## Adjusting the density of Si3C2 (Imm2) by varying the pressure

A search was made for the pressure at which the density of Si3C2 (Imm2) equals 3.161 g/cm³ to within 0.020 g/cm³, using PBE as implemented in VASP 6.6.1. Calculations are available only at 0, 5, 10, 15 and 20 GPa, so the search is confined to these settings.

A first run at 0 GPa produces 2.931 g/cm³. It is known that pressure raises the density. As the result so far was too low, the search continued with 5 GPa, yielding 3.069 g/cm³. A straight line through the last two results reaches the target at about 8.3 GPa. The nearest available setting is 10 GPa, which gives 3.174 g/cm³. This is close enough to the target of 3.161 g/cm³, and the search ended after three runs.

The runs described above are listed in the following table in the order in which they were carried out.

| pressure (GPa) | density (g/cm³) |
|---|---|
| 0 | 2.931 |
| 5 | 3.069 |
| 10 | 3.174 |